# Crystals that contain tellurium: looking for a suitable volume per atom

Here is the search for a volume per atom of 11.857 Å³, within 0.900 Å³, among 11 crystals that contain tellurium. The volume per atom was calculated for one candidate at a time, with PBE in the unnamed plane-wave code. For guidance, the table below gives the known mean atomic mass of each candidate.

```
candidate  structure  mean atomic mass (u)
BeTe        P4_12_12                    68
TeO4            P4mm                    38
ZnBe2Te3       I-4m2                    78
Pd2Te           R-3m                   113
Na3Te4        P4/mmm                    83
Cd2TeSe5        C2/m                    93
BeTe2      CdI2 type                    88
HfMoTe6        Fm-3m                   130
Bi2Te3         Pm-3m                   160
SnTeO3           R3c                    59
BiTe3         P6/mmm                   148
```

I chose candidates with one trend in mind: in earlier results for crystals that contain tellurium, those with a higher mean atomic mass tend to have a larger volume per atom. For HfMoTe6, the first candidate, the volume per atom came out as 40.982 Å³. Since the result is above the target, I picked TeO4, whose mean atomic mass is lower, at 38 u. It came out at 11.597 Å³. So this is the crystal in question, and the search ended after two runs.